Among 9 films that contain oxygen, a crystal is sought with an ionisation energy of 4.32 eV, within a tolerance of 0.20 eV. The ionisation energy of each candidate is calculated in turn with PBE, using Quantum ESPRESSO.

Previous calculations supply the following values of the mean nearest-neighbour distance for the candidates.

```
candidate      crystal structure                     film  mean nearest-neighbour distance (Å)
TiGeO4(010)                 Cmmm                   13.0 Å                                1.880
ZrO2(100)               P4_2/nmc                    3.6 Å                                1.994
Sr3Mn2O5(001)                  –  13 Å, Mn at the surface                                2.288
LiTaO3(11-20)                R3c                    5.2 Å                                1.874
K4I2O(100)                I4/mmm                   13.4 Å                                2.901
Ba2TiO4(001)              I4/mmm                   13.5 Å                                2.216
GeO2(001)               P4_12_12                    9.1 Å                                1.735
BaHgO2(11-20)               R-3m                    8.4 Å                                2.128
YClO(100)                 P4/nmm                    7.8 Å                                2.409
```

For films that contain oxygen, earlier results suggest that a larger mean nearest-neighbour distance usually accompanies a lower ionisation energy, and the candidates are chosen with this in mind.

For Ba2TiO4(001), the first candidate, the calculation yields 3.24 eV. The result lies below the target. A candidate with a smaller mean nearest-neighbour distance is therefore selected, namely BaHgO2(11-20), at 2.128 Å, and its calculation yields 4.19 eV. Accordingly, this is the crystal that was looked for, and no further candidates need be examined.